At which pressure does the band gap of Li2S (antifluorite) come to 3.10 eV, within 0.01 eV? Calculations with PBEsol in Quantum ESPRESSO are used to answer this. Runs are possible at 0, 3, 6 and 12 GPa only, so the answer has to be one of these settings.

At 0 GPa, the first run yields 3.21 eV. A value above the target came from the very first run, which used an extreme setting. Only the settings on the opposite side are left, and 3 GPa is tried next, giving 3.15 eV. According to a straight line through the two latest runs, the target should be met near 5.5 GPa. The nearest setting, 6 GPa, gives 3.10 eV. This is within the tolerance, and the search ends after three runs.